### Share of As replaced by P needed for AlInAs2 (P-4m2) to reach a target lattice parameter c

For AlInAs2 (P-4m2), the share of As replaced by P was sought at which the lattice parameter c equalled 5.779 Å to within 0.010 Å. All runs used r2SCAN+D3(BJ)-ATM in the unnamed code. No runs could be made outside the settings 0, 25, 50, 75 and 100 %.

The starting point was 0 %. The result was 5.874 Å. The search started from an end setting, where the value was found to be too high. This left settings on one side only. 25 % followed and yielded 5.822 Å.

By linear estimate from the two latest runs, the target lay near 46 %. The next run used 50 % and gave 5.774 Å. This was within the tolerance, and the search ended after three runs.